What share of Cl replaced by Br puts the mean nearest-neighbour distance of CsPbCl3 (cubic perovskite) at 3.0521 Å? Within 0.0050 Å is good enough. We try settings one by one with PET-OMAD-S in UPET 0.3.1. Runs are possible at 0, 33.3, 66.7 and 100 %. That's the full list.

First run: 66.7 %. Result: 3.1086 Å. We're above the target. Which way to move? One run can't say. So we try 33.3 %, and get 3.0664 Å. Still short of the target. We go further, to 0 %. There it's 3.0411 Å. 0 % and 33.3 % are neighbours. The target of 3.0521 Å lies between their results. Neither result is within the tolerance, though. The closest is 0 %, with 3.0411 Å. A straight line between the two reaches 3.0521 Å at about 14 %.